# Which of the crystals that contain scandium has the wanted formation energy

Using SIESTA with AM05, the formation energy is calculated for one of 13 crystals that contain scandium after another, until one comes within 0.10 eV/atom of -0.41 eV/atom.

Each candidate's mean atomic mass is already available, as listed here.

| candidate | mean atomic mass (u) |
|---|---|
| Sc2AlBiO6 (R-3) | 42.19 |
| Sc4Cu3Au (Im-3m) | 70.93 |
| ScV2IN2 (P-6m2) | 50.29 |
| Ba2ScTaO6 (P4/mmm) | 59.66 |
| Sc2O3 (R-3c) | 27.58 |
| Sc2In (P6_3/mmc) | 68.24 |
| Li2ScRhO4 (P-3m1) | 28.22 |
| Sc2RuBiO6 (R3) | 49.60 |
| Sc2GaInS6 (P-3m1) | 46.68 |
| ScV2N2Cl (P-6m2) | 35.05 |
| ScAl2In3N6 (P31m) | 43.95 |
| Sc4CuAu3 (Im-3m) | 104.28 |
| La5ScO9 (P3m1) | 58.90 |

Among crystals that contain scandium, a higher mean atomic mass has mostly gone with a higher formation energy in earlier results. That is a useful guide for picking the next candidate.

1. The first candidate is ScAl2In3N6, and its formation energy comes out as -0.77 eV/atom.
2. That is below the target. Next comes ScV2IN2, with a higher mean atomic mass of 50.29 u, and it gives -0.90 eV/atom.
3. This does not follow the rule of thumb: ScV2IN2 moves away from the target. Other factors besides the mean atomic mass play a part, so more candidates are tried. To bring the value up, a crystal with a higher mean atomic mass is needed. La5ScO9, with a mean atomic mass of 58.90 u, gives -3.43 eV/atom.
4. The result for La5ScO9 moved away from the target, against the rule of thumb, so the mean atomic mass is not all that counts. The search goes on. Since the result is below the target, a crystal with a higher mean atomic mass comes next. Sc4Cu3Au, at 70.93 u, gives -0.37 eV/atom.

The result falls within the tolerance, so this crystal is the answer and no more candidates need checking.